Finding the biaxial strain in the (0001) plane that gives ZrS2 (CdI2 type) the wanted mean nearest-neighbour distance

So, for ZrS2 (CdI2 type), we're looking for the biaxial strain in the (0001) plane where the mean nearest-neighbour distance comes out at 2.5466 Å, within 0.0005 Å. Each run is a PET-OMat-S+D3(BJ) calculation in UPET. Before guessing, remember that the setting can only be -1.5, -1, -0.5 and 0 %, because those are the runs we are able to do.

Our first run is at 0 %, and it returns 2.5574 Å. Here is the reasoning. The value is too high, and stretching a crystal usually moves its atoms apart. Following that, we pick −0.5 % and get 2.5540 Å. Put a straight line through the last two results and it crosses the target around −1.59 %. The closest setting on offer is −1.5 %, which gives 2.5466 Å. That is within the tolerance, so we stop.